## Finding the pressure that gives TaMoC2 (R-3m) a target density

Calculations with PBE in VASP 6.6.1 are used to find out at which pressure the density of TaMoC2 (R-3m) equals 11.82 g/cm³, to within 0.02 g/cm³. Runs are available only at the following settings: 0, 3, 6 and 9 GPa.

The first run, at 0 GPa, gives 11.53 g/cm³.

The current result is too low. Since pressure raises the density, the next setting is chosen on the side that corrects this, which is 6 GPa. It gives 11.73 g/cm³.

A linear estimate from the last two results places the target near 8.7 GPa. The next run is therefore at 9 GPa, the closest setting available, and it gives 11.83 g/cm³.

With this result inside the tolerance, the workflow stops, having used three runs in total.